Which of 11 germanium-doped crystals has a substitution energy of -0.36 eV, within 0.06 eV? We answer this by calculating the substitution energy with PBEsol in VASP 6.6.1, one candidate after the other.

Earlier calculations give the change in volume per atom of each candidate, listed in the table below.

| candidate | crystal structure | defect | change in volume (%) |
|---|---|---|---|
| Al2Ni | I4/mmm | Ge-doped, cell of 27 atoms | 0.627 |
| ZrBeSi | P6_3/mmc | Ge-doped, cell of 24 atoms | 0.460 |
| ZnGa4CdO8 | F-43m | Ge-doped, cell of 28 atoms | 1.402 |
| Hf2SiAs3 | P-4m2 | Ge-doped, cell of 24 atoms | -0.202 |
| HfTiN2 | Pmmn | Ge-doped, cell of 32 atoms | 1.167 |
| Al4BSbAs4 | Cm | Ge-doped, cell of 30 atoms | 0.202 |
| AlGa2InS6 | R3 | Ge-doped, cell of 30 atoms | 0.904 |
| HfSiSn2O8 | Cmm2 | Ge-doped, cell of 48 atoms | -1.435 |
| GaNO4 | I-4 | Ge-doped, cell of 24 atoms | 0.253 |
| ZnSiAs2 | I-42d | Ge-doped, cell of 32 atoms | 0.587 |
| Ga2InN3 | P3m1 | Ge-doped, cell of 24 atoms | -2.103 |

Among germanium-doped crystals, a larger change in volume per atom has mostly gone with a higher substitution energy in earlier results, and the search uses this to choose the next candidate.

1. The search begins with Ge-doped Hf2SiAs3, whose substitution energy is 0.20 eV.
2. Too high, so we choose a smaller change in volume per atom. The next candidate is Ge-doped HfSiSn2O8 (-1.435 %), which gives 0.39 eV.
3. Against the rule of thumb, Ge-doped HfSiSn2O8 takes us further from the target. Clearly other factors matter besides the change in volume per atom, so the search continues. Since the value is too high, we pick Ge-doped Ga2InN3, whose change in volume per atom is smaller at -2.103 %. The calculation gives -0.32 eV.

That settles it after three runs: this crystal is the one we were looking for.